We search 10 crystals of space group C2/m for a Debye temperature of 168.73 K, within 20.00 K. Each candidate needs its own calculation. These use PET-OMAD-S in UPET 0.3.1. We start from known values. The table shows the mean nearest-neighbour distance of each candidate, taken from earlier calculations.

```
candidate,mean nearest-neighbour distance (Å)
Ta2Nb4C3,2.18
Ta2NbC3,2.21
Sr2CaMgCu4P4,2.52
Ti4V3N7,2.04
Sc5GaN6,2.20
Li4AlAgSn2,2.75
Al2GaCu3S6,2.19
Sb4Te3Se3,2.88
Au3Pd2Ir,2.77
HfWN2,2.20
```

Among crystals of space group C2/m, a larger mean nearest-neighbour distance mostly goes with a lower Debye temperature. This is known from earlier results. It guides the choice of candidates. The first candidate is Li4AlAgSn2. Its Debye temperature comes out as 248.09 K. The last result is too high. We therefore try Sb4Te3Se3, whose mean nearest-neighbour distance of 2.88 Å is larger. This gives 174.52 K. This crystal meets the tolerance. The search ends after two runs.